We run VASP with r2SCAN at several values of the biaxial strain in the (11-20) plane until the density of W4MoAs4C (P3m1) lies within 0.020 g/cm³ of 12.935 g/cm³. The setup permits runs at -2.25, -1.5, -0.75 and 0 %. No intermediate or further settings enter the calculation.

We begin with a run at −0.75 %. It gives 12.824 g/cm³. The current value is too low. Since stretching a crystal usually lowers its density, the search moves to −1.5 %, which gives 12.930 g/cm³. That meets the tolerance, so no further run is needed.